The task was to find the pressure that brought the volume per atom of Sr4ScNbSe8 (C2/m) to 28.753 Å³, within 0.200 Å³. Calculations were done with PBE in GPAW. The available runs covered 0, 2, 4 and 6 GPa and no other settings.

A first run at 2 GPa gave 28.056 Å³. So far the value had been too low. As pressure lowers the volume per atom, the search continued at 0 GPa, where the result was 29.252 Å³. The target of 28.753 Å³ fell between the results of two adjacent settings, 0 GPa and 2 GPa. Neither was within the tolerance, so the search found no setting. The closest result, 29.252 Å³, came from 0 GPa. A linear estimate placed the target near 0.8 GPa.